Finding the strain along [001] under uniaxial stress that gives TiSiGe (F222) the wanted volume per atom

In this exercise, the strain along [001] under uniaxial stress is varied until the volume per atom of TiSiGe (F222) lies within 0.020 Å³ of 15.288 Å³. The volume per atom is calculated with PET-OMat-S in UPET. You may choose from -3, -1.5, 0, +1.5 and +3 %, and no other settings are possible.

The search begins at +3 %, which gives 15.399 Å³.

So far the result is too high, and it is known that stretching a crystal usually gives it more volume. The search therefore continues with 0 % and obtains 15.167 Å³.

Next, a linear estimate from the last two runs gives about +1.6 %, so the run is made at +1.5 %. It gives 15.284 Å³.

This result lies within the tolerance, and the search ends here.

Below, each run appears in the order it was made.

| strain (%) | volume per atom (Å³) |
|---|---|
| 3 | 15.399 |
| 0 | 15.167 |
| 1.5 | 15.284 |